We search 16 crystals of two elements for an elastic constant C13 of 196.7 GPa, within 6.0 GPa, calculating one candidate at a time with SevenNet-l3i5 in SevenNet.

We begin from the volumes per atom obtained in earlier calculations, shown for each candidate in the table that follows.

```
candidate  structure  volume per atom (Å³)
Ga2Ru         P4/mmm                17.076
MgO           P6_3mc                12.300
Sn9C             I-4                31.171
Li5Bi            R32                20.331
Si11Ge3          R3m                21.102
Zr3C          P6_322                19.338
NiRu5          P-3m1                13.740
Ta8C5           R-3m                13.304
InNi3         I4/mmm                13.000
Si9Sn          I-4m2                21.776
MnB2          P6/mmm                 7.492
MoN         wurtzite                12.050
La3Pd2           R-3                28.322
Ta2C       CdI2 type                14.033
NbAs          I4_1md                17.851
ZrO2        P4_2/nmc                11.745
```

Since earlier results for crystals of two elements show that a larger volume per atom mostly comes with a lower elastic constant C13, we choose the next candidate with this in mind. For the first candidate, MoN, the calculation gives 252.5 GPa. The value is too high. A larger volume per atom should help, so we take Ga2Ru, whose volume per atom is 17.076 Å³, and obtain 104.9 GPa. On a straight line through the last two points, the target corresponds to a volume per atom of about 13.950 Å³. We therefore take Ta2C, whose volume per atom of 14.033 Å³ is the closest left, and obtain 198.6 GPa. This is the crystal we were looking for, so the search ends here after three runs.